### Searching crystals that contain hafnium for a target density

The goal is to find, among 8 crystals that contain hafnium, one with a density of 6.65 g/cm³ ± 0.08 g/cm³. Each candidate is calculated with SevenNet-0 in SevenNet. The mean atomic mass of each candidate is already known:

```
candidate,structure,mean atomic mass (u)
HfCoNiSi2,F222,70
Sr3Hf2SnO9,P4/mmm,59
HfTaNb2O8,Pmmm,56
ZrHfSiGeO8,I-4,42
SrHf2Si6PbO18,P312,40
HfS2,P2_1/c,81
HfSi3Ge2N8,C2,37
BaCaHf2O6,Fm-3m,63
```

For crystals that contain hafnium, earlier results link a higher mean atomic mass to a higher density in most cases. This trend guides which candidate is tried next.

The search begins with HfCoNiSi2, whose density is 8.65 g/cm³. The result is above the target. We move to a lower mean atomic mass and try ZrHfSiGeO8 (42 u), which gives 6.67 g/cm³. With this result, the sought crystal is found and the search is complete.